# Dependence of the in-plane stress of Hf2V (P-3m1) on biaxial strain in the (0001) plane

The question addressed was at what biaxial strain in the (0001) plane the in-plane stress of Hf2V (P-3m1) would be 2.7 GPa, with a tolerance of 0.3 GPa. It was answered by a series of PBE calculations in GPAW 26.7.0. The calculations were restricted to -2, -1, +1 and +2 %, and no other settings were available.

The initial setting was −1 %, for which −2.0 GPa was obtained. The current value was too low, and because more stretching needs more tensile stress, the search turned to the side this implied. At +1 % the result was 1.8 GPa. The change was in the right direction but insufficient, so the setting was moved on to +2 %, which gave 3.5 GPa. No available setting met the tolerance. The target, 2.7 GPa, fell between the results at +1 % and +2 %, and of these +2 % came nearest, giving 3.5 GPa. Linear interpolation between them suggested a setting of about +1.5 %.